## Finding a crystal with a target band gap among crystals that contain aluminium

The task: among 13 crystals that contain aluminium, find one with a band gap of 0.6 eV, within 0.1 eV. Each candidate takes a PBEsol+D3(BJ) calculation in GPAW, run one after another. The crystal structures were relaxed beforehand with another method, PBE.

The mean atomic mass of every candidate is already known:

| candidate | structure | mean atomic mass (u) |
|---|---|---|
| AlGa2InS6 | Cm | 47.4 |
| AlGaIn2Sb2As2 | Pm | 90.0 |
| Al4Sb2AsP | Pm | 57.2 |
| Al3Cu2 | P-3m1 | 41.6 |
| AlGa2BSb4 | Pm | 83.0 |
| AlInAg2O4 | C2/m | 52.7 |
| AlGaSbAs | I2_12_12_1 | 73.3 |
| AlInAs2 | R3m | 72.9 |
| Al3GaIn4Sb4As4 | R3m | 87.3 |
| Al2BiSb | I-42d | 96.2 |
| AlN | zinc blende | 20.5 |
| Zn2AlGa2InO8 | Cm | 38.6 |
| AlIn2As2P | Cm | 72.9 |

Earlier results show a rule for crystals that contain aluminium: if the mean atomic mass is higher, the band gap is mostly smaller. The choice follows this rule. Candidate one is Zn2AlGa2InO8, and its band gap is 1.4 eV. This lies above the target. A crystal with a higher mean atomic mass comes next, namely Al4Sb2AsP (57.2 u), and the result is 0.6 eV. After two runs, Al4Sb2AsP reaches 0.6 eV, which meets the target of 0.6 eV.